For PbZrO3 (cubic perovskite), the question is what pressure gives a maximum zone-centre phonon frequency without LO shift of 597.6 cm⁻¹, within 3.0 cm⁻¹. Runs at different settings were calculated in Quantum ESPRESSO 7.5 with PBEsol. No settings other than 0, 2, 4, 6 and 8 GPa can be used in the calculations.

The value at 0 GPa, the first setting tried, is 549.6 cm⁻¹. Since the first result was too low and it came from the setting at the very end of the range, the search had to move in the only direction left. This led to 2 GPa, which gave 566.2 cm⁻¹.

From the last two runs, a straight line would reach the target near 5.8 GPa. Since the nearest available setting is 6 GPa, the next run uses it and gives 597.5 cm⁻¹. This result is close enough to the target of 597.6 cm⁻¹, and the search stops after three runs.